Target: a band gap of 2.0 eV, within 0.1 eV. Candidates: 10 crystals that contain strontium. Method: vdW-DF-C09 in SIESTA, one calculation at a time. The table lists the formation energy of each candidate. The values come from earlier calculations.

```
candidate          structure  formation energy (eV/atom)
Sr2HfRuO6               C2/m                       -2.95
Ba2SrNb3O9              Cmmm                       -3.21
Ba2SrTi3O9                Cm                       -3.53
SrZrO3                I4/mcm                       -3.64
SrSnO3      cubic perovskite                       -2.39
Sr2SO                 P4/mmm                       -2.58
SrLi2PbN2               Fmmm                       -0.44
Ba2SrSn3O9              Cmmm                       -2.43
Sr2PtS2O2               Imm2                       -1.70
Sr2IrS2O2               Imm2                       -1.74
```

Among crystals that contain strontium, earlier results link the two properties. When the formation energy is higher, the band gap is mostly smaller. The choice follows this.

For Sr2HfRuO6, the first candidate, the calculation gives 0.0 eV. Since the result is too low, the next candidate has a lower formation energy. This is SrZrO3, with -3.64 eV/atom. Its result: 3.6 eV. From the last two results, a straight line gives a formation energy of about -3.33 eV/atom. The candidate Ba2SrNb3O9, at -3.21 eV/atom, is nearest. It gives 0.0 eV. Draw a straight line through the last two results. The target falls at a formation energy of roughly -3.45 eV/atom. Next: Ba2SrTi3O9, with -3.53 eV/atom. It gives 2.0 eV. This crystal matches the target 2.0 eV. The search stops after four runs.